This search asks which of 16 crystals of space group I-4m2 that contain arsenic reaches a mean nearest-neighbour distance of 2.28 Å, with a tolerance of 0.01 Å. The calculations use PET-OMAD-S+D3(BJ) in UPET 0.3.1 and treat the candidates one by one.

Before calculating anything, we collect the known mean atomic mass of every candidate in a table.

| candidate | mean atomic mass (u) |
|---|---|
| Al2InSbAs2 | 73.4 |
| RbZn2AsSe | 74.0 |
| Al2BSbAs2 | 56.1 |
| Ga4InAs5 | 76.8 |
| Al2GaSb2As | 73.7 |
| Al5SbAs2P2 | 46.8 |
| Al2InSb2As | 81.2 |
| Al2GaSbAs2 | 65.9 |
| Al2BAs3 | 48.3 |
| Al2InAs3 | 65.6 |
| RbMg2AsSe | 57.6 |
| AlGa2As3 | 65.2 |
| AlIn2As3 | 80.2 |
| AlGa2As2P | 57.9 |
| Al2BSb2As | 63.9 |
| B5SbAs2P2 | 38.8 |

For crystals of space group I-4m2 that contain arsenic, earlier results suggest that a higher mean atomic mass usually goes together with a larger mean nearest-neighbour distance. This gives us a useful hint about which candidate to try next. Our first choice is Al2BSb2As. Its mean nearest-neighbour distance turns out to be 2.38 Å. The result is too high. Following our rule, we turn to Al2BSbAs2, which has a lower mean atomic mass of 56.1 u, and obtain 2.33 Å. Estimate by straight line: mean atomic mass ≈ 48.3 u. Next Al2BAs3 (48.3 u): 2.28 Å. This crystal therefore meets the target of 2.28 Å within the tolerance, and the search stops after three runs.